The aim is to find, by calculation with HSE06@PBE in GPAW 26.7.0, the thickness of a film with (110) faces for which the band gap of CdS (zinc blende) equals 2.333 eV within 0.040 eV. Relaxation of the crystal structures had been carried out with PBE before the present calculations. Calculations are available at 4.2, 8.4, 12.6 and 16.8 Å and at no other settings.

At 16.8 Å, the starting point, the result is 2.218 eV. Since the first run sat at a limit of the range and undershot, the remaining candidates all lie on one side. Of these, 8.4 Å comes next, with a result of 2.528 eV. The target lies between the results at 8.4 Å and 16.8 Å, so the next run is at 12.6 Å, between the two. It gives 2.332 eV. This lies within the tolerance of the target, and the search ends after three runs.